Which of the crystals that contain oxygen had the Sommerfeld coefficient we wanted

The search ran over 11 crystals that contain oxygen, looking for a Sommerfeld coefficient of 1.5 mJ/(K²·mol of atoms) within 0.2 mJ/(K²·mol of atoms). Candidates were calculated one after another with PBEsol+DMFT in w2dynamics. Before any of this, the crystal structures had been relaxed with PBEsol. The calculations assume a paramagnet at 600 K. The table below gave the maximum instantaneous d-shell moment for every candidate, taken from earlier calculations.

```
candidate         structure  max. instantaneous moment of a d shell (μB)
RuSbO3                  R3c                                          1.3
La2CuO4              I4/mmm                                          0.7
SmNiO3     cubic perovskite                                          1.3
LaNiPO               P4/nmm                                          1.0
VWO4                 Pmn2_1                                          2.0
NbGe3O8                Cmmm                                          1.4
CaRh2O6               P-31m                                          1.5
BaNbO3     cubic perovskite                                          1.5
LaMnPO               P4/nmm                                          2.4
Lu2CuO4              I4/mmm                                          0.8
TiVO4                  Cmmm                                          1.5
```

For crystals that contain oxygen, earlier results suggested that when the maximum instantaneous d-shell moment was larger, the Sommerfeld coefficient was mostly larger too. That steered the choice.

The search began with LaNiPO, at 0.8 mJ/(K²·mol of atoms).

The value was too low. Next came RuSbO3, a crystal with a larger maximum instantaneous d-shell moment (1.3 μB), and it gave 1.5 mJ/(K²·mol of atoms).

That matched 1.5 mJ/(K²·mol of atoms), which made this the crystal we had been after.